Goal: a band gap of 0.198 eV (tolerance 0.010 eV) for WMo3Te5Se3 (P3m1), by adjusting the biaxial strain in the (0001) plane. Method: rev-vdW-DF2 in VASP 6.6.1. My runs are restricted to a fixed set of settings, namely -3, -1.5, 0 and +3 %.

I began with a run at 0 %, which gave 0.150 eV.

With the value too low and only one run done, I chose +3 % as a probe. It gave 0.000 eV.

From a straight line through the last two runs I expected the target near -1.0 %. The run at -1.5 %, the nearest setting, gave 0.197 eV.

The result lies within the tolerance of the target, so no further runs are needed.

Below I list the complete set of runs described so far, ordered as they were made.

```
strain (%)	band gap (eV)
0	0.150
3	0.000
-1.5	0.197
```